The aim of this part was to find the pressure at which the maximum zone-centre phonon frequency without LO shift of H4CSN2 (Pnma) reached 3411.0 cm⁻¹, within 0.1 cm⁻¹. To answer this, calculations were run with rVV10 in the unnamed plane-wave code. We were able to run the calculations at 0, 1.5, 3 and 4.5 GPa and at no other settings.

The first run, at 1.5 GPa, gave 3418.8 cm⁻¹. The value was above the target. Since one run could not show the direction, a second run was made at 4.5 GPa, which gave 3411.0 cm⁻¹. As this was close enough to 3411.0 cm⁻¹, the search was finished.